Searching crystals of four elements for a given minimum direct gap

We look among 11 crystals of four elements for one whose minimum direct gap equals 2.52 eV to within 0.20 eV. Each candidate in turn receives an HSE06 calculation in VASP. The following table gives, for every candidate, the mean nearest-neighbour distance known from earlier calculations.

```json
[
  {"candidate": "MgSnPbSe3 (P3m1)", "mean nearest-neighbour distance (Å)": 2.9037},
  {"candidate": "AlGaAsP (Pmm2)", "mean nearest-neighbour distance (Å)": 2.3977},
  {"candidate": "ZnHg2PbSe4 (R3m)", "mean nearest-neighbour distance (Å)": 2.6417},
  {"candidate": "In4GeP2Te (I-42m)", "mean nearest-neighbour distance (Å)": 2.6277},
  {"candidate": "SrMg2AsP (P3m1)", "mean nearest-neighbour distance (Å)": 2.7346},
  {"candidate": "Ca2MgPN (P4/mmm)", "mean nearest-neighbour distance (Å)": 2.4043},
  {"candidate": "Li2LaAlO4 (C2/m)", "mean nearest-neighbour distance (Å)": 1.8948},
  {"candidate": "GaHgSbS (R3m)", "mean nearest-neighbour distance (Å)": 2.4779},
  {"candidate": "AlCuSeS (I2_12_12_1)", "mean nearest-neighbour distance (Å)": 2.3181},
  {"candidate": "LiInSi2O6 (C2/c)", "mean nearest-neighbour distance (Å)": 1.7035},
  {"candidate": "CuAg5As2S8 (C2)", "mean nearest-neighbour distance (Å)": 2.3112}
]
```

The choice of the next candidate follows a trend seen in earlier results for crystals of four elements: a larger mean nearest-neighbour distance mostly comes with a smaller minimum direct gap.

1. For LiInSi2O6, our first candidate, the calculation yields 5.82 eV.
2. We are above the target and move to AlCuSeS, whose mean nearest-neighbour distance of 2.3181 Å is larger. This gives 2.66 eV.

The crystal therefore satisfies the condition, and the search stops here.